The question was which of 12 films with (11-20) faces had a surface energy of 1.297 J/m², within 0.100 J/m². The surface energy was calculated for one candidate at a time with r2SCAN in the unnamed plane-wave code. The table below lists the mean nearest-neighbour distance of the candidates, as obtained in earlier calculations.

```
candidate,crystal structure,film,mean nearest-neighbour distance (Å)
V2C(11-20),CdI2 type,5.7 Å,1.96
HfB2(11-20),P6/mmm,7.8 Å,2.00
Ga2InB2Sb5(11-20),R3m,8.2 Å,2.43
Ce2AsN(11-20),R-3m,5.6 Å,2.54
Ga2BiSb(11-20),R3m,9.0 Å,2.67
CsIBr2(11-20),R-3m,12.8 Å,2.98
Mg3N2(11-20),R-3c,8.1 Å,2.04
TiB2(11-20),P6/mmm,10.6 Å,1.94
AlGa2InSb4(11-20),R3m,4.4 Å,2.63
ZnInAsTe(11-20),R3m,8.6 Å,2.52
GaIn2As3(11-20),P3m1,6.4 Å,2.54
NaAlO2(11-20),R-3m,7.2 Å,1.95
```

In selecting candidates, I relied on the trend found earlier for films with (11-20) faces: those with a larger mean nearest-neighbour distance mostly showed a lower surface energy.

First, HfB2(11-20) was calculated, with a result of 3.738 J/m². To bring the value down, the search moved to a larger mean nearest-neighbour distance: Ce2AsN(11-20), with 2.54 Å, gave 1.305 J/m². The search therefore ended with this crystal, which came within the tolerance of the target.